## Searching films with (001) faces that contain silver for a wanted surface energy

Among 11 films with (001) faces that contain silver, we look for one whose surface energy comes to 1.12 J/m², with a tolerance of 0.04 J/m². We compute the surface energy candidate by candidate, using PBEsol in the unnamed plane-wave code.

From earlier calculations, I already know the mean nearest-neighbour distance of every candidate:

\begin{tabular}{lrrr}
\hline
candidate & crystal structure & film & mean nearest-neighbour distance (Å) \\
\hline
KAgSiO3(001) & C2/c & 5.0 Å & 1.85 \\
LiAgF4(001) & P2\_1/c & 12.1 Å & 1.89 \\
In5Ag2(001) & C2/m & 14.2 Å & 2.92 \\
Cu2AgSn(001) & Cmcm & 6.6 Å & 2.68 \\
ZrAg(001) & P4/nmm & 13.1 Å & 2.86 \\
Ag2CO3(001) & P2\_1/m & 4.9 Å & 1.55 \\
CuAgSn(001) & I4/mmm & 6.6 Å & 2.77 \\
Ag(001) & fcc & 4.1 Å & 2.83 \\
AlAg8(001) & I4/mmm & 6.1 Å & 2.80 \\
Ag2SeO4(001) & Fddd & 15.7 Å & 1.85 \\
AgIO4(001) & I4\_1/a & 8.8 Å & 1.90 \\
\hline
\end{tabular}

To choose the next candidate, I rely on earlier results for films with (001) faces that contain silver: those with a larger mean nearest-neighbour distance mostly have a higher surface energy.

The search opens with AgIO4(001), which gives 0.21 J/m². To raise the result, we look for a crystal with a larger mean nearest-neighbour distance. Cu2AgSn(001), at 2.68 Å, gives 1.01 J/m². A straight line through the last two results places the target at a mean nearest-neighbour distance of about 2.79 Å. Of the remaining candidates, AlAg8(001) comes closest (2.80 Å), and it gives 1.14 J/m². This matches 1.12 J/m² within the tolerance, so the search ends here after three runs.